For Ta3WN4 (Imm2), a strain normal to the plane of -0.5 % is wanted, within 0.1 %. The biaxial strain in the (010) plane that gives it is found from PBEsol calculations in VASP 6.6.1. The runs are limited to -2, -1, +1 and +2 %.

The search is started at -2 %. The result is 1.0 %.
The present value is too high. The side to search is set by a known relation: a crystal that is stretched in a plane usually gets thinner across it. Accordingly +1 % is used. It yields -0.5 %.
This lies within the tolerance of the target. The search is finished after two runs.